This record follows a search through 15 crystals of four elements for a density of 4.19 g/cm³, within 0.10 g/cm³. Each candidate is calculated in turn with PET-OMat-S, using UPET 0.3.1. The table below gives the mean atomic mass of every candidate, which is known beforehand.

| candidate | structure | mean atomic mass (u) |
|---|---|---|
| V4WMoO16 | C2 | 34 |
| Ba4NbSbS8 | C2/m | 73 |
| Mg2InTlH6 | P4/mmm | 37 |
| Zn4Te2SeS | P-42m | 78 |
| Ba2TaSbS6 | R-3 | 77 |
| CdCu2SiTe4 | I-42m | 97 |
| Y3Sc2Al3N8 | Cm | 34 |
| CdPbTeSe | Pmm2 | 132 |
| Ga2Cu2SeS3 | C2 | 55 |
| Y2Sc3InAs6 | Cm | 73 |
| Ag3Au7Sn2Bi3 | P3m1 | 171 |
| CdPb2SeS2 | P-3m1 | 112 |
| La2MgTiO6 | P2_1/c | 45 |
| ScNbCS | R3m | 45 |
| Sr2TiBiO6 | Fm-3m | 53 |

Earlier results for crystals of four elements show that those with a higher mean atomic mass mostly have a higher density. This guides the choice of the next candidate.

First we calculate Y2Sc3InAs6, which gives 5.35 g/cm³. The result lies above the target, so the search moves to a lower mean atomic mass. Sr2TiBiO6, at 53 u, gives 6.09 g/cm³. With Sr2TiBiO6 the value moved the wrong way, despite its mean atomic mass. Other factors matter too, and the search goes on. Since the result exceeds the target, the next choice is V4WMoO16, whose mean atomic mass of 34 u is lower. It yields 4.14 g/cm³. So this is the crystal that was looked for, and no further candidates need to be checked.